### Finding the strain along [110] under uniaxial stress that gives Ca3Ga2Cl2O5 (I4/mmm) a chosen band gap

This section searches for the strain along [110] under uniaxial stress that brings the band gap of Ca3Ga2Cl2O5 (I4/mmm) to 2.58 eV, to within 0.01 eV, using PBE+D3(BJ) calculations in VASP. Runs are possible at -2, -1, 0, +1 and +2 %, and not at any setting in between.

The first run, at −2 %, gives 2.61 eV.

The first run used a setting at one end of the available range, and its result was too high. Only settings on one side of it remain, so the next run uses −1 %, which gives 2.60 eV.

A straight line through the last two runs reaches the target at about +1.0 %. The nearest available setting is +1 %, which gives 2.53 eV.

Drawing a straight line through the two latest points puts the target at roughly −0.4 %. At 0 %, the nearest available setting, the result is 2.58 eV.

The target, 2.58 eV, is reached within the tolerance, so the search ends.

For reference, all of these runs are collected in the following table in the order they were carried out.

\begin{tabular}{lr}
\hline
strain (\%) & band gap (eV) \\
\hline
-2 & 2.61 \\
-1 & 2.60 \\
1 & 2.53 \\
0 & 2.58 \\
\hline
\end{tabular}